This record addresses the following question: at which pressure does the volume per atom of SiC (P6_3mc) reach 10.249 Å³, within 0.020 Å³? The answer is determined by calculations with PBEsol in VASP. The search is restricted to the computed settings, namely 0, 2.5, 5, 7.5 and 10 GPa.

The search begins at 0 GPa, where the result is 10.351 Å³.

As pressure lowers the volume per atom, and the value obtained so far was too high, the search continued with 2.5 GPa. The result was 10.237 Å³. The result is close enough to 10.249 Å³, so no further runs are needed. The search took two runs.